**Finding the biaxial strain in the (001) plane at which In2AsP (P-4m2) reaches a target in-plane stress**

I looked for the biaxial strain in the (001) plane that brings the in-plane stress of In2AsP (P-4m2) to 1.10 GPa, within 0.20 GPa, using PBE in GPAW and trying one setting after another. I should add that I can only run the calculations at -3, -1.5, +1.5 and +3 % and at nothing in between.

My starting point was −3 %, and the result there was −2.57 GPa. Since the value was too low and more stretching needs more tensile stress, the sensible next step was +1.5 %. It gave 1.06 GPa. Since this lies within the tolerance, the search was complete after two runs.